**Finding the biaxial strain in the (001) plane that gives GaP (zinc blende) a chosen minimum direct gap**

G0W0@PBE calculations in VASP are used to find the biaxial strain in the (001) plane at which the minimum direct gap of GaP (zinc blende) equals 2.363 eV to within 0.010 eV. The crystal structures used here had been relaxed beforehand with PBE. Runs are available at -1, -0.5, 0, +0.5 and +1 % and at no other settings.

At 0 %, the starting point, the calculation yields 2.446 eV. The result is higher than wanted. Which way to move is not yet known from one run, so the next calculation is at -0.5 %. It gives 2.482 eV.

At +1 %, the available setting closest to the linear estimate of +1.15 % from the last two runs, the result is 2.269 eV. The linear estimate from the last two runs is about +0.34 %. The nearest setting we can use is +0.5 %, and it gives 2.357 eV. With this result inside the tolerance, we stop after four runs.